## Finding the shear strain between [110] and [001] that sets the mean nearest-neighbour distance of TaCo2Ru (P4/mmm)

This search looks for the shear strain between [110] and [001] at which the mean nearest-neighbour distance of TaCo2Ru (P4/mmm) comes to 2.62 Å, within 0.01 Å. Each run uses PBE in GPAW. Only the values 0, +1.8, +3.6 and +5.4 % can be sampled in the calculations.

We start at +5.4 %. The result is 2.59 Å. Run one used the outermost setting, and the value came out too low. The remaining settings are all on one side. The search moved to +3.6 %. This run gave 2.60 Å.

A straight line through the last two runs reaches the target at about 0.0 %. The nearest available setting is 0 %, which gives 2.64 Å. A linear estimate from the last two runs puts the target near +1.8 %. The closest setting is +1.8 %. It gives 2.62 Å. This is within the tolerance of the target. The search ends here.